Out of 11 crystals that contain tantalum, the goal is one with a formation energy of -0.7364 eV/atom, within 0.1000 eV/atom. Candidates are calculated one after another with LDA in VASP. Previous calculations have already provided the mean nearest-neighbour distance of all candidates, as shown here:

| candidate | structure | mean nearest-neighbour distance (Å) |
|---|---|---|
| TaWMoAs2P | Cm | 2.496 |
| TaAlO4 | Pc | 1.857 |
| TaMoN2 | P4/mmm | 2.156 |
| TaAgIrMo | Pmm2 | 2.756 |
| Ti4TaC5 | I4/mmm | 2.121 |
| LaTaO4 | P-4m2 | 2.151 |
| Ta2Al3Co | R-3m | 2.561 |
| TaNb4VN6 | P-6 | 2.053 |
| ZrHfTa2Si4 | Pm | 2.516 |
| TiTaPb2O6 | P4/mmm | 2.116 |
| ZrTaC2 | P-3m1 | 2.252 |

Looking at earlier results for crystals that contain tantalum, the ones with a larger mean nearest-neighbour distance mostly show a higher formation energy, so the mean nearest-neighbour distance serves as a guide in the choice.

For TaWMoAs2P, the first one tried, the formation energy is -0.4282 eV/atom.

The result is above the target, so I moved to a crystal with a smaller mean nearest-neighbour distance, namely ZrTaC2 (2.252 Å). That gives -0.8028 eV/atom.

So this crystal is the one, found after two runs.